Which biaxial strain in the plane normal to [001] brings the shortest interatomic distance of SrTiO3 (cubic perovskite) to 1.921 Å, within 0.002 Å, can be answered with LDA calculations in the unnamed code, and that is what was done here. The calculations can only be done at 0, +0.6, +1.2, +1.8, +2.4 and +3 %, not at values in between.

At 0 %, the first result is 1.927 Å. The first run used the setting at the very end of the range, and its result was too high, so the search continued with the settings on the only side left, beginning with +0.6 %. It gave 1.921 Å. That meets the target within the tolerance, so we can stop here.